Target: Fermi velocity of Al3In (I4/mmm) equal to 13.906 ×10⁵ m/s within 0.100 ×10⁵ m/s, varying biaxial strain in the (001) plane. Method PBEsol, code unnamed. There are no runs outside -1, 0, +1 and +2 %, so intermediate settings cannot be checked.

First run, at 0 %: 14.080 ×10⁵ m/s.

Too high. With a single point the direction is unknown, so a second run at +1 %: 13.592 ×10⁵ m/s. Between 0 % and +1 % there is no other available setting, and the target, 13.906 ×10⁵ m/s, lies between their results without either one being within the tolerance. 0 % comes closest with 14.080 ×10⁵ m/s. Interpolating linearly gives roughly +0.4 % for the target.